# Matching a wanted effective hole mass with one of the crystals that contain silver

Here the search runs over crystals, not settings: 10 crystals that contain silver, each calculated in turn with PBEsol in VASP, until one has an effective hole mass of 0.47 mₑ within 0.05 mₑ.

The table below lists the band gap of every candidate, taken from earlier calculations.

\begin{tabular}{lrr}
\hline
candidate & structure & band gap (eV) \\
\hline
Cs4NaTa2AgS8 & F222 & 2.433 \\
AlCd2AgS4 & Pmn2\_1 & 1.403 \\
LuZnAgP2 & P3m1 & 0.365 \\
Ag2SeBr6 & Fm-3m & 0.729 \\
YAgSe2 & P3m1 & 1.516 \\
NaAl2AgTe4 & I-4 & 1.441 \\
AgBr & rock salt & 0.498 \\
AgNbO3 & R3c & 1.778 \\
AgCNO & R3m & 1.698 \\
Mg2GaAgSe4 & Pmn2\_1 & 1.402 \\
\hline
\end{tabular}

In earlier results for crystals that contain silver, the effective hole mass mostly rises with the band gap, so a larger band gap points to a larger effective hole mass. This guides our choice. We start with Cs4NaTa2AgS8. Its effective hole mass comes out as 1.73 mₑ. Too high. We pick a crystal with a smaller band gap, Mg2GaAgSe4 (1.402 eV), and get 0.45 mₑ. This crystal meets the target within the tolerance, and the search ends after two runs.